Problem: at which shear strain between [100] and [010] does the band gap of Si7Ge (Pmm2) reach 0.496 eV, to within 0.020 eV? We answer this with r2SCAN calculations in the unnamed plane-wave code. Keep in mind that calculations are available only at 0, +1.5, +3 and +4.5 %, so the answer has to be one of these settings.

We start at 0 % and obtain 0.722 eV. Result of the first run, at an extreme setting: too high. Settings on one side are therefore excluded, and +1.5 % is run next. It gives 0.657 eV.

Fitting a straight line to the last two results suggests +5.2 %. Rounding to the nearest available setting, we run +4.5 % and get 0.383 eV. From the last two runs, a linear estimate gives roughly +3.3 %. The closest available choice is +3 %, where we find 0.507 eV. The target is met within the tolerance, and the search is complete.